The task was to find the biaxial strain in the (0001) plane that brought the density of TiAl (WC type) to 3.76 g/cm³, within 0.01 g/cm³. Each run was a PBEsol calculation done in ABINIT 10.8.3. We restricted ourselves to 0, +1, +2 and +3 %, because no calculations could be carried out at any other setting.

At 0 %, the first calculation gave 3.82 g/cm³.

At this point the value was too high. We knew that stretching a crystal usually lowers its density, so we chose +1 % as the next setting, on the side that this pointed to. It gave 3.76 g/cm³.

Since this was close enough to the target of 3.76 g/cm³, no further runs were needed.